We looked for the biaxial strain in the (010) plane that brings the in-plane stress of W2MoN3 (Amm2) to -18.30 GPa (tolerance 3.00 GPa), calculating with PBE in VASP. The settings open to us are limited to -3, -1.5, +1.5 and +3 %.

The run at +1.5 % comes out at 10.67 GPa. At this stage the value is too high. Given that more stretching needs more tensile stress, the next setting is -3 %, at -24.58 GPa.

From the last two runs, a linear estimate gives roughly -2.2 %. The run at -1.5 %, the closest available, yields -11.90 GPa. No setting meets the tolerance. The target of -18.30 GPa lies between the results for the neighbouring settings -3 % and -1.5 %, but neither is close enough. The closer is -3 %, at -24.58 GPa. A straight line between the two results reaches the target at about -2.3 %.